The task: find the biaxial strain in the (010) plane at which PdPtSiSn (Pmc2_1) has a density of 10.41 g/cm³, give or take 0.01 g/cm³. Calculations with PET-OMat-S, run in UPET, will answer it. In this tutorial, the only settings we can run are -1.5, -1, -0.5 and 0 %.

As a first run, we take -1.5 %. This gives 10.48 g/cm³. So far the value is too high. Since stretching a crystal usually lowers its density, the next setting should lie on the side this points to, so we try -0.5 %. It gives 10.41 g/cm³. This result is close enough to the target of 10.41 g/cm³, and the search stops here after two runs.